# Finding the biaxial strain in the plane normal to [001] at which ZnF2 (rutile) reaches a target width of the top valence band

We want the biaxial strain in the plane normal to [001] at which ZnF2 (rutile) has a width of the top valence band of 1.03 eV. A tolerance of 0.01 eV is allowed. The runs use PBE in the unnamed code. The available settings are 0, +0.6, +1.2, +1.8 and +2.4 %. No other values can be run.

The first run is at 0 %. It gives 1.09 eV.

The first run used the setting at one end of the range, and its value came out too high. Only settings on one side remain, so +0.6 % is next. It gives 1.03 eV.

This is within the tolerance. The search ends after two runs.